The aim here is to find the pressure at which NaHf2BiO6 (P4/mmm) attains a minimum direct gap of 2.82 eV, to within 0.01 eV. The answer comes from calculations with PBEsol, run in CP2K. Relaxation of the crystal structures preceded these calculations and was carried out with r2SCAN. Calculations are available only at the following settings: 0, 5, 10 and 20 GPa.

A first calculation at 0 GPa yields 2.72 eV. Since the first run already used an extreme setting and its result came out too low, there was no choice about the direction of the next step. That step was 10 GPa, with a result of 2.82 eV. This meets the target within the tolerance, and two runs were needed in all.